Among 12 crystals of space group Pmmm, a crystal with a density of states near the Fermi level of 0.98 states/eV per atom, within 0.03 states/eV per atom, was sought. Candidates were calculated one after another using RPBE in SIESTA 5.4.2. The crystal structures had been relaxed with PBE before these calculations.

Values of mean atomic mass, available in advance for all candidates, are listed here.

| candidate | mean atomic mass (u) |
|---|---|
| HfTaV2Si4 | 72 |
| HfTi2TaSi4 | 71 |
| HfAlB4 | 41 |
| ScAlB4 | 19 |
| Fe2CoNi | 57 |
| HfTaNb2Si4 | 82 |
| NiAgW2 | 134 |
| NiPtW2 | 155 |
| NiPdW2 | 133 |
| NbAlB4 | 27 |
| NiIrW2 | 155 |
| TiAlB4 | 20 |

Earlier results for crystals of space group Pmmm showed that those with a higher mean atomic mass mostly had a higher density of states near the Fermi level. This guided the choice of candidates.

1. The search began with HfTi2TaSi4, whose density of states near the Fermi level came out as 0.57 states/eV per atom.
2. The value was too low. The search moved to a higher mean atomic mass with NiPdW2 (133 u), which gave 0.97 states/eV per atom.

This crystal was within the tolerance of the target, and the search ended after two runs.